Runs with PBE in VASP 6.6.1 are used to locate the strain along [010] under uniaxial stress at which the density of Ni2Pt2SiGe3 (Pm) equals 10.298 g/cm³, within 0.004 g/cm³. The calculations can be done at 0, +1.2, +2.4 and +3.6 % and at no other settings.

Initial setting 0 %. Result: 10.383 g/cm³. With the value too high, +2.4 % is taken next, since stretching a crystal usually lowers its density. Obtained: 10.326 g/cm³. A linear estimate gives about +3.6 %. Run at +3.6 %, nearest possible: 10.300 g/cm³. The target was 10.298 g/cm³, and this result is within tolerance. Done.